# Screening crystals of two elements by maximum zone-centre phonon frequency without LO shift

Which of 10 crystals of two elements has a maximum zone-centre phonon frequency without LO shift of 238.8 cm⁻¹, within 8.0 cm⁻¹? Maximum zone-centre phonon frequency without LO shift is calculated one candidate at a time with PET-OMat-S in UPET. Earlier calculations give the mean nearest-neighbour distance of each candidate:

```
candidate    structure  mean nearest-neighbour distance (Å)
Co7Ni             Pmm2                                2.466
CaS          rock salt                                2.858
Al3Co2            R-3m                                2.468
BaF2          fluorite                                2.720
AuO2             Fd-3m                                2.125
Th3Ge2          P4/mbm                                2.978
ZnO        zinc blende                                2.004
ThCo2           P6/mmm                                2.533
Ta3W             Fm-3m                                2.841
CoPt         NiAs type                                2.649
```

In earlier results for crystals of two elements, the maximum zone-centre phonon frequency without LO shift is mostly lower when the mean nearest-neighbour distance is larger. This is used to pick candidates.

1. Beginning with CaS, the result is 216.8 cm⁻¹.
2. The result is too low, so Ta3W follows, its mean nearest-neighbour distance smaller at 2.841 Å. Result 174.4 cm⁻¹.
3. The result for Ta3W goes the wrong way. Mean nearest-neighbour distance does not decide everything. Search goes on. Since the value is too low, the next candidate should have a smaller mean nearest-neighbour distance. We take BaF2 (2.720 Å) and find 235.5 cm⁻¹.

That meets the target. The search ends with this crystal after three runs.